Which of the crystals of space group P4/mmm reaches a wanted elastic constant C12

Here I try to find, out of 14 crystals of space group P4/mmm, one whose elastic constant C12 is 93.24 GPa within 5.00 GPa. Each candidate is calculated separately with MACE-MPA-0+D3(BJ) in MACE 0.3.16.

The volume per atom of each candidate is known from earlier calculations and is listed below.

\begin{tabular}{lr}
\hline
candidate & volume per atom (Å³) \\
\hline
Sr2HfTiO6 & 13.0 \\
SrZrAl2O6 & 10.1 \\
CsRbPb2Br6 & 41.7 \\
CaZrAl2O6 & 9.8 \\
Cs2BaPbCl6 & 39.9 \\
BaSrSeO & 26.7 \\
SrCaHf2O6 & 13.8 \\
HfAl2PbO6 & 10.3 \\
Ba2HfTiO6 & 13.7 \\
BaSrSO & 24.7 \\
Cs2TaNbO6 & 14.2 \\
BaZrAl2O6 & 10.6 \\
K2ZnH2Br2 & 22.5 \\
NaAgCl2 & 21.4 \\
\hline
\end{tabular}

In earlier results for crystals of space group P4/mmm, the elastic constant C12 mostly falls as the volume per atom rises, so a larger volume per atom points to a lower elastic constant C12. I picked candidates on that basis.

Starting with CaZrAl2O6, I obtain an elastic constant C12 of 118.16 GPa. Too high, so next comes Cs2TaNbO6 with a larger volume per atom of 14.2 Å³, giving 93.73 GPa. This crystal meets the target of 93.24 GPa, which ends the search.